## Which of the crystals that contain lanthanum has the wanted formation energy

The goal is to find, among 13 crystals that contain lanthanum, a crystal whose formation energy is -2.193 eV/atom to within 0.100 eV/atom. The formation energy was computed with MACE-MPA-0 in MACE, candidate by candidate.

These are the mean nearest-neighbour distance values from earlier calculations, one per candidate:

| candidate | structure | mean nearest-neighbour distance (Å) |
|---|---|---|
| LaNbPb2S2O4 | Pmm2 | 2.191 |
| NaLaHf2O6 | Cmmm | 2.174 |
| Na2LaNdO4 | I-4m2 | 2.423 |
| La3TiO6 | Pm | 2.216 |
| LaSiO | R-3m | 2.401 |
| KLaHfBiO6 | F-43m | 2.253 |
| LaLuTl2S4 | C2/m | 2.839 |
| La3AgSiS7 | P6_3 | 2.445 |
| LaAlAsP | P3m1 | 2.553 |
| La2Ti2O7 | Fd-3m | 2.078 |
| La3ScO6 | P3m1 | 2.319 |
| LaGe3 | Cu3Au type | 3.148 |
| La4Al3GaO12 | R-3 | 2.035 |

Among crystals that contain lanthanum, the earlier data show mean nearest-neighbour distance and formation energy mostly rising together: a larger mean nearest-neighbour distance usually means a higher formation energy. The choice of candidates follows that.

1. I started with La3TiO6, which gives -3.435 eV/atom.
2. That's below the target. Next is LaAlAsP, whose mean nearest-neighbour distance is larger at 2.553 Å, and it gives -0.561 eV/atom.
3. The linear estimate from the last two results is a mean nearest-neighbour distance of about 2.362 Å. LaSiO comes closest among those left, with 2.401 Å, and gives -2.181 eV/atom.

This crystal fits -2.193 eV/atom, which means the search is over after three runs.